### A crystal with the target minimum direct gap among crystals of space group R3m

Among 10 crystals of space group R3m, I searched for one whose minimum direct gap equals 0.484 eV to within 0.050 eV, using LDA calculations in PySCF, one candidate at a time. The crystal structures had been relaxed with PBE+D3(BJ) before these calculations. The mean atomic mass of each candidate is already known and is listed in the following table.

```
candidate,mean atomic mass (u)
ZnPbSe2,107.6
MoSeS,69.0
MoTeSe,100.8
AlInCdS4,54.6
Bi2Te2S,141.0
Sb2Te2Se,115.5
MoS2,53.4
BiSbTe2S,123.6
MoTeS,85.2
Al2SeS,41.2
```

For crystals of space group R3m, earlier calculations show that the minimum direct gap mostly falls as the mean atomic mass rises: a higher mean atomic mass usually comes with a smaller minimum direct gap. This guided my choice. The first candidate is AlInCdS4, whose minimum direct gap comes out as 0.563 eV. The value is above the target. Moving to a higher mean atomic mass, I calculated MoSeS, whose mean atomic mass is 69.0 u, and found 1.700 eV. Contrary to expectation, MoSeS ends up further from the target, a reminder that the mean atomic mass is not all that counts. I continued from this point. Since the result exceeds the target, the next candidate has a higher mean atomic mass. I took BiSbTe2S (123.6 u) and obtained 0.467 eV. The search therefore ends here, with this crystal as the one sought.